Out of 13 crystals that contain scandium, one with a mean nearest-neighbour distance of 2.1874 Å is sought, within 0.0400 Å. Each candidate is calculated in turn with MACE-MPA-0 in MACE. The candidates and their known mean atomic masses are as follows.

```
candidate            mean atomic mass (u)
Sc2AlRuO6 (I4/m)                     31.4
Mg2ScCuS4 (I-42m)                    35.7
ScGaCu2O4 (R-3m)                     38.2
Sc2AlInS6 (R3)                       42.4
LaScB6C6 (R3m)                       22.9
ScZnAu6 (C2/m)                      161.5
ScAlInN3 (Imm2)                      38.1
Y2Sc2AlInSb6 (P2/m)                  95.0
LuScO3 (R-3c)                        53.6
Sc2AlP3 (P-6m2)                      35.0
Ba2ScTaO6 (Fm-3m)                    59.7
BaSc2ZrO6 (R32)                      41.4
ScGeSbTe4 (I-4m2)                   107.1
```

Among crystals that contain scandium, a higher mean atomic mass mostly goes with a larger mean nearest-neighbour distance, according to earlier results. The search uses this as a guide.

The search starts with LuScO3, which gives 2.0266 Å. Since the value is too low, Ba2ScTaO6 is chosen next for its higher mean atomic mass, 59.7 u. It gives 2.2150 Å. That settles it: this is the crystal that was looked for.